At which strain along [100] under uniaxial stress does the uniaxial stress of HfTiSi2 (Pmc2_1) reach -4.7 GPa, within 0.5 GPa? Calculations with PBEsol in GPAW 26.7.0 answer this. The available settings are -2.4, -1.2, +1.2 and +2.4 %. Runs at other settings are not possible.

The search starts at +1.2 % with a result of 2.4 GPa. The value is too high, and more stretching needs more tensile stress. The next setting is therefore -2.4 %, with a result of -4.9 GPa. With this result inside the tolerance, the search for -4.7 GPa is complete. Interpolation between the runs puts an exact -4.7 GPa at about -2.30 %.